The task is to find the biaxial strain in the (001) plane at which the in-plane stress of NbBiBr8 (C2/m) reaches 0.229 GPa, within 0.050 GPa. We answer it with PBE+D3(BJ) calculations in GPAW. Calculations are available only at -1.5, -0.75, +0.75 and +1.5 %, so the answer has to be chosen from among these settings.

At +1.5 %, the first run gives a value of 0.438 GPa. As the value we have is too high, we use the fact that more stretching needs more tensile stress to decide where to go next. This points to −0.75 %, for which the calculation gives −0.253 GPa.

A straight line through the last two runs reaches the target at about +0.82 %. The nearest available setting is +0.75 %, which gives 0.229 GPa. That is close enough to the target, and the search is complete after three runs.